The question is which of 12 crystals of space group P3m1 that contain tin has a Debye temperature of 159.3 K, within 5.0 K. The Debye temperature is calculated with GFN1-xTB in tblite 0.8.0, one candidate at a time.

Below is the mean atomic mass of each candidate, which is known in advance.

```
candidate	mean atomic mass (u)
Si3Ge3Sn2	67.45
SiGe2Sn3	88.25
Si3Sn	50.74
Si7SnC8	25.71
Si5Ge6Sn	57.91
Si3Ge3SnC	54.11
Si6GeSn5	69.56
Si2Sn	58.29
Si2GeSn3	80.82
GeSn	95.67
Si3Sn5	84.73
Si5Ge5Sn2	61.75
```

Earlier results for crystals of space group P3m1 that contain tin show that those with a higher mean atomic mass mostly have a lower Debye temperature, which helps guide the choice.

1. For Si7SnC8, the first candidate, the calculation gives 852.2 K.
2. To bring the value down, GeSn is next, as its mean atomic mass is higher (95.67 u). The result is 162.4 K.

This crystal matches 159.3 K within tolerance, which ends the search.